The aim is to establish, by MACE-MPA-0 calculations in MACE, the biaxial strain in the (001) plane at which the strain normal to the plane of Mo2B (I4/mcm) equals 1.28 % to within 0.20 %. For this study, calculations are possible at -2, -1, +1 and +2 % and at no other setting.

At +2 % the result is -2.13 %.

The value so far is too low. Since a crystal that is stretched in a plane usually gets thinner across it, the next setting is +1 %, on the side this indicates. It gives -1.11 %.

On a linear estimate the target lies at roughly -1.3 %, so the next run was at -1 %. It gives 1.17 %.

That is close enough to the target, and the search stops at this point.